The aim is to find the biaxial strain in the (001) plane at which the Fermi velocity of TaRu (P4/mmm) reaches 4.51 ×10⁵ m/s, within 0.07 ×10⁵ m/s. Calculations with PBE in PySCF 2.15.1 are used to answer this. Because the runs were restricted to -2, -1, 0, +1 and +2 %, intermediate settings are not considered here.

For the first run, at 0 %, the value obtained is 4.93 ×10⁵ m/s. The value is too high. Since one run alone does not indicate the direction, a second calculation follows at +1 %, yielding 4.65 ×10⁵ m/s.

The last step moved in the right direction but not far enough. A run further on, at +2 %, gives 4.28 ×10⁵ m/s. The target 4.51 ×10⁵ m/s falls between the results for +1 % and +2 %, which are adjacent settings. Both miss the tolerance. Closest: +1 %, at 4.65 ×10⁵ m/s. A straight line between the two results crosses the target near +1.4 %.